Screening point defects in crystals that contain cadmium for a target maximum gap near the Fermi level

Which of the 13 point defects in crystals that contain cadmium has a maximum gap near the Fermi level of 0.370 eV, to within 0.060 eV? The maximum gap near the Fermi level is calculated for one candidate at a time with r2SCAN in GPAW.

The candidates and their change in volume per atom, as found in earlier calculations, are as follows.

| candidate | crystal structure | defect | change in volume (%) |
|---|---|---|---|
| MgCd3Se2S2 | Cmm2 | In-doped, cell of 32 atoms | 1.72 |
| MgCdC2O6 | R-3 | Ca-doped, cell of 40 atoms | 3.85 |
| Al2CdS4 | I-4 | Ge-doped, cell of 35 atoms | 1.11 |
| BaCdSbF | P4/nmm | 25% Si | −2.48 |
| ZnCdO2 | P3m1 | 25% Mg | 0.23 |
| CdGeP2 | I-42d | 25% In | 1.91 |
| MgZnCd2O4 | Pm | Y-doped, cell of 32 atoms | 2.87 |
| Be3CdSeS3 | P3m1 | Sb-doped, cell of 32 atoms | 1.83 |
| BeCdGe2P4 | I-4 | Hg-doped, cell of 40 atoms | 0.00 |
| Mg2CdSe2S | Cmc2_1 | 25% As | 0.42 |
| Cd4Se3S | P-43m | In-doped, cell of 32 atoms | 1.11 |
| Cd3Hg2Te5 | R3m | Sb-doped, cell of 30 atoms | −0.36 |
| CsCd4As3 | P4/mmm | Ba-doped, cell of 32 atoms | −2.63 |

Among point defects in crystals that contain cadmium, a larger change in volume per atom has mostly gone with a larger maximum gap near the Fermi level in earlier results. The search uses this to decide which candidate to try.

First, Ca-doped MgCdC2O6 is calculated, giving 4.292 eV. Since the value is too high, Ba-doped CsCd4As3 is tried next because of its smaller change in volume per atom of −2.63 %. Its result is 0.350 eV. That matches the target within the tolerance, and the search stops.